Which of 10 crystals of space group R-3c has a density of 5.53 g/cm³, within 0.09 g/cm³? We calculated the density with r2SCAN in VASP 6.6.1, one candidate at a time.

For each candidate, the table gives the known mean atomic mass.

| candidate | mean atomic mass (u) |
|---|---|
| VBO3 | 22 |
| Y2O3 | 45 |
| La2O3 | 65 |
| ScInO3 | 42 |
| CrF3 | 27 |
| SrCO3 | 30 |
| Sc2O3 | 28 |
| ZnSe3C | 63 |
| MgGeO3 | 29 |
| Ta4Ag2O11 | 66 |

The choice of candidates followed a trend from earlier results for crystals of space group R-3c. In these, the mean atomic mass and the density mostly rise together.

VBO3 was calculated first. It gives 4.06 g/cm³. The value is too low. The next candidate, ScInO3, has a higher mean atomic mass of 42 u and gives 5.56 g/cm³. This is the crystal that was sought.